Finding the uniaxial strain along z that gives SiO2 (rutile) a chosen pressure

This search asks which uniaxial strain along z gives SiO2 (rutile) a pressure of -7.96 GPa, with a tolerance of 0.30 GPa. The answer comes from a series of calculations with PBEsol in the unnamed code. Only +0.6, +1.2, +1.8 and +2.4 % are available as settings for the runs, and any answer must be chosen from among them.

Our first calculation, at +0.6 %, yields -2.14 GPa. Because the current value is too high, we need to push it the other way. Here a basic physical fact helps: stretching a crystal lowers the pressure in it. Following it, we choose +1.2 % and obtain -4.20 GPa. From a linear estimate based on the latest two runs, the target should be reached at about +2.30 %. We choose +2.4 % as the nearest setting and obtain -8.09 GPa. The result lies within the tolerance, which means the search is finished. Reaching -7.96 GPa took three runs.